In this exercise we look among 10 crystals that contain zirconium for one with a mean nearest-neighbour distance of 2.82 Å, within 0.02 Å. The mean nearest-neighbour distance is calculated for one candidate at a time with rVV10 in VASP 6.6.1. Below you find the mean atomic mass of each candidate, taken as known before the search starts.

| candidate | structure | mean atomic mass (u) |
|---|---|---|
| ZrTe2 | CdI2 type | 115.5 |
| ZrS2 | R-3m | 51.8 |
| ZrTiSe4 | P2/m | 75.8 |
| ZrTeSe | P-3m1 | 99.3 |
| ZrNbPb2O6 | P4mm | 69.5 |
| ZrSeS | Cm | 67.4 |
| Zr2TaNbN4 | Pmm2 | 64.0 |
| ZrS2 | CdI2 type | 51.8 |
| ZrSeS | P1 | 67.4 |
| ZrSeS | P3m1 | 67.4 |

Earlier results for crystals that contain zirconium show that those with a higher mean atomic mass mostly have a larger mean nearest-neighbour distance, and we use this to guide the choice of candidates. We start with ZrTe2, whose mean nearest-neighbour distance comes out as 2.94 Å. The result lies above the target. Following the rule of thumb, we pick a crystal whose mean atomic mass is lower, namely ZrTiSe4 (75.8 u), and obtain 2.63 Å. A straight line through the last two results puts the target at a mean atomic mass of about 100.1 u. Nearest remaining: ZrTeSe (99.3 u), which gives 2.82 Å. That makes this crystal the one sought, and no further candidates need to be checked.